Here is the search for a density of 7.145 g/cm³, within 0.100 g/cm³, among 8 crystals of space group R-3m. Each candidate was calculated in turn with MS2 in GPAW.

For guidance I had the mean atomic mass of all candidates already, as in this table.

| candidate | mean atomic mass (u) |
|---|---|
| InAgO2 | 63.7 |
| CsKCl2 | 60.7 |
| LiRhO2 | 35.5 |
| Tl2BrCl | 131.0 |
| TaW | 182.4 |
| ZnCu | 64.5 |
| Pb2SeS | 131.4 |
| Ge2TeSe | 88.0 |

To choose, I relied on what earlier results show for crystals of space group R-3m: where the mean atomic mass is higher, the density is mostly higher too.

The first candidate was ZnCu, and its density came out as 8.743 g/cm³.

Since the result was too high, I moved to a crystal with a lower mean atomic mass, LiRhO2 (35.5 u), and got 6.172 g/cm³.

A straight line through the last two results puts the target at a mean atomic mass of about 46.5 u. Of the candidates left, CsKCl2 comes nearest (60.7 u), and it gave 2.758 g/cm³.

Against the rule of thumb, CsKCl2 took the result further from the target, which shows that the mean atomic mass isn't all that matters. With the result too low, InAgO2 came next because of its higher mean atomic mass (63.7 u). It gave 7.203 g/cm³.

That puts it within the tolerance, so I stopped the search with this crystal.